This record addresses the following question: at which pressure does the mean nearest-neighbour distance of Na6CdSn2 (C2/m) reach 2.97 Å, within 0.01 Å? The answer is determined by calculations with r2SCAN in VASP 6.6.1. The search is restricted to the computed settings, namely 0, 2, 4 and 6 GPa.

The run at 4 GPa, the first of the series, gives 2.93 Å. As pressure usually brings the atoms closer together, and the value obtained so far was too low, the search continued with 0 GPa. The result was 3.04 Å.

On a straight line through the last two results, the target lies at approximately 2.5 GPa. At 2 GPa, the closest available setting, the value is 2.97 Å. The search therefore ends, having required three runs in total.